## Screening of crystals of four elements for a target minimum direct gap

This section searches 11 crystals of four elements for a minimum direct gap of 0.65 eV, within 0.07 eV. Calculations are done individually with Quantum ESPRESSO, using vdW-DF-cx. Structures were taken from a prior relaxation with PBEsol.

The mean atomic mass of each candidate is already known and is listed below.

```
candidate   structure  mean atomic mass (u)
MgTiBi2S6          R3                 68.25
Sc2AlInN4          Cm                 35.97
CsGeI2F        P4/mmm                 95.67
AgBi2S3Cl      P2_1/m                 93.92
ScGa2InN4       P-42m                 44.41
CsGeI2Br       P4/mmm                107.85
AlIn3SbP3        Pmm2                 73.27
CsGeI2Cl       P4/mmm                 98.96
K2CaC2O6         R-3m                 21.66
Ba2TiSnO6      P4/mmm                 53.72
Al2InSbAs2       Imm2                 73.40
```

Earlier results for crystals of four elements show that those with a higher mean atomic mass mostly have a smaller minimum direct gap. This guides the choice of candidates.

1. First run: CsGeI2Br, with a minimum direct gap of 0.36 eV.
2. The result falls short of the target. The next candidate has a lower mean atomic mass: CsGeI2F (95.67 u), which gives 0.62 eV.

This meets the target of 0.65 eV, so the search ends with this crystal after two runs.